There are 12 crystals of space group C2 to choose from. The aim is a formation energy of −0.4978 eV/atom, within 0.1000 eV/atom. Candidates are calculated one after the other with PBEsol in the unnamed code.

The mean atomic mass of all candidates is already available. It is listed below.

```
candidate	mean atomic mass (u)
Cs2Ag2SiGeO6	56.5
LiVP3HO10	19.5
Cd2Ge2Sb3P	95.8
MnZnAl4Te8	89.2
Zn2Ge2SbP3	61.3
Mg4CdHg5Te10	124.4
SiGeO4	27.5
Fe2Cu2Te3S	81.7
Na3LiNb4O12	32.0
Ta3WSi8	79.3
KAgSb2S4	64.8
TiSi2GeO8	25.4
```

Within crystals of space group C2, crystals with a higher mean atomic mass mostly show a higher formation energy. This comes from earlier results. It guides which candidate we try. The first candidate is TiSi2GeO8. Its formation energy comes out at −2.5727 eV/atom. Since the result is too low, the next candidate has a higher mean atomic mass. It is MnZnAl4Te8, whose mean atomic mass is 89.2 u. The calculation gives −0.3335 eV/atom. A linear estimate from the last two results points to a mean atomic mass of about 84.5 u. The closest remaining candidate is Fe2Cu2Te3S, with 81.7 u. Its result is 0.0148 eV/atom. The value for Fe2Cu2Te3S went away from the target. This contradicts the rule of thumb. The mean atomic mass is only part of the picture. The search goes on from here. Since the result is too high, the next candidate has a lower mean atomic mass. It is KAgSb2S4, whose mean atomic mass is 64.8 u. The calculation gives −0.4331 eV/atom. This crystal meets the target within the tolerance. No further candidates are needed.